A worked example: setting the strain normal to the plane of TaNbCN (P6_3mc) through the biaxial strain in the (0001) plane

This section shows how the biaxial strain in the (0001) plane needed for a strain normal to the plane of -0.59 % in TaNbCN (P6_3mc) can be found by calculation. We accept a deviation of 0.10 % and use PBEsol in VASP. The available settings are limited to -1.6, -0.8, +0.8 and +1.6 %, and the answer must be sought among these.

At -1.6 %, the calculated value is 1.14 %.
Our result is too high, and we use what is known to decide the next step. As a crystal that is stretched in a plane usually gets thinner across it, the appropriate setting is -0.8 %. With it we obtain 0.55 %.
A linear estimate from the last two runs places the target near +0.75 %. The closest setting we can use is +0.8 %, and there the result is -0.53 %.
The value agrees with the target of -0.59 % within the tolerance, which concludes the search after three runs.